The objective was a band gap of 0.791 eV (tolerance 0.004 eV) for GeSnSe2 (Pmn2_1), adjusted through the strain along [100] under uniaxial stress. Runs were done in VASP with r2SCAN+rVV10. Runs were possible only at -0.5, 0, +0.5 and +1 %.

The starting point was +1 %. The result was 0.819 eV. The initial setting was at one end of the range, and the result was too high. All remaining candidates lay on one side of it. The next run used 0 % and gave 0.764 eV. A straight line through the last two runs reached the target at about +0.49 %. The nearest available setting was +0.5 %, which gave 0.792 eV. This satisfied the target value, 0.791 eV, within the tolerance. The search was stopped after three runs.